What biaxial strain in the (001) plane puts the density of Al2GeSe (I-42d) at 3.68 g/cm³? Within 0.01 g/cm³ is good enough. We try settings one by one with r2SCAN in VASP. The choices are -2.4, -1.6, -0.8 and 0 %. Those are the only settings we can run.

We start at -0.8 %. That gives 3.64 g/cm³. Right now we are too low. Here is the physics: stretching a crystal usually lowers its density. That points to -2.4 %. The result is 3.71 g/cm³.

The straight line through the last two results reaches the target near -1.71 %. So next is -1.6 %, the closest we have. That gives 3.68 g/cm³. That is inside the tolerance. We end the search after three runs.